**Finding the strain along [001] under uniaxial stress at which TiSnPb2O6 (P4mm) reaches a set density**

Problem: at which strain along [001] under uniaxial stress does the density of TiSnPb2O6 (P4mm) reach 8.95 g/cm³, within 0.01 g/cm³? Calculations with LDA in VASP 6.6.1 answer this. Only the following settings are available: -3.6, -2.4, -1.2 and 0 %.

A first calculation at −1.2 % yields 8.84 g/cm³. Here the value is too low. It is known that stretching a crystal usually lowers its density, so −2.4 % is chosen next. The run gives 8.90 g/cm³. Next comes −3.6 %, the available setting nearest to −3.4 %, where a straight line through the last two runs reaches the target. It gives 8.95 g/cm³. The search therefore ends here, after three runs, with a result close enough to 8.95 g/cm³.

Each run mentioned above appears in the following table, in the order it was made.

| strain (%) | density (g/cm³) |
|---|---|
| −1.2 | 8.84 |
| −2.4 | 8.90 |
| −3.6 | 8.95 |